We seek a crystal with a maximum zone-centre phonon frequency without LO shift of 105.62 cm⁻¹, within 10.00 cm⁻¹, among 10 crystals that contain lanthanum. Each candidate is calculated in turn with MACE-MPA-0, using MACE. The starting point is the volume per atom of each candidate, taken from earlier calculations. The table lists them.

```
candidate            structure  volume per atom (Å³)
Sr2LaTaN4                 C2/m                15.846
La3Eu3Ga2O10              Fmm2                14.263
LaLuO3                  I4/mcm                14.593
La2TiSnO6                  R-3                14.756
La2AgAu4Pb                R-3m                24.119
La2ZrTiO7               Cmc2_1                14.103
La2YAlO6                  P3m1                14.197
La3Si2N3O4                Immm                12.100
LaTaSn2O6                 C2/m                15.895
LaGaO3        cubic perovskite                11.971
```

Earlier results for crystals that contain lanthanum show that the volume per atom and the maximum zone-centre phonon frequency without LO shift mostly move in opposite directions. This trend guides the choice of candidates.

The search starts with La2YAlO6, which gives 691.55 cm⁻¹. The value exceeds the target, so the search moves to a larger volume per atom. The next candidate, La2AgAu4Pb, has 24.119 Å³. It yields 103.88 cm⁻¹. With this result the sought crystal is found. The search is complete.